### Searching crystals that contain selenium for a wanted minimum direct gap

The task is to find a crystal with a minimum direct gap of 0.64 eV among 10 crystals that contain selenium. A result within 0.05 eV counts. We run HSE06 in VASP 6.6.1, one candidate at a time. A note on structures. These were relaxed with PBE+D3(BJ) before the calculations here.

We already know the mean atomic mass for every candidate. Here it is:

| candidate | mean atomic mass (u) |
|---|---|
| In6Te3Se2S (Cm) | 105 |
| BiSbTeSe2 (R-3m) | 123 |
| Bi2Se3 (R-3m) | 131 |
| Al2SeS (R3m) | 41 |
| Sn4SeS7 (P3m1) | 65 |
| Hf2SnSe6 (P-3m1) | 106 |
| Mo2SeS3 (P2/m) | 61 |
| WMoSe4 (Pmma) | 99 |
| W2TeSe3 (P3m1) | 122 |
| ZrSeS (P3m1) | 67 |

We can use a trend seen in crystals that contain selenium. Those with a higher mean atomic mass mostly have a smaller minimum direct gap.

We start with Al2SeS. The result is 3.27 eV.

Since the value exceeds the target, the next candidate should have a higher mean atomic mass. This is Bi2Se3, at 131 u, which yields 0.58 eV.

From a straight line through the last two results, we expect the target near a mean atomic mass of 129 u. Among those left, BiSbTeSe2 is nearest, with 123 u. There we get 0.65 eV.

That is our crystal. In total we made three runs.